**The minimum direct gap of SrCaO2 (P-6m2) as a function of thickness of a film with (11-20) faces**

The task is to find the thickness of a film with (11-20) faces that brings the minimum direct gap of SrCaO2 (P-6m2) to 0.951 eV within 0.002 eV. To this end, calculations were performed with PBE+D3(BJ) in GPAW 26.7.0. Structural relaxation had been carried out in advance with PBEsol, and the resulting geometries were used as given. The runs are restricted to 3.4, 5.1, 6.8 and 8.5 Å, and no other settings are available.

The initial run was made at 3.4 Å and produced 0.741 eV. The starting setting was the most extreme one available. Its value fell short of the target. Settings on the far side do not exist, so the search moved the other way. With 6.8 Å, the value is 0.950 eV. At 6.8 Å, the result of 0.950 eV lies within the tolerance, and the search was concluded after two runs.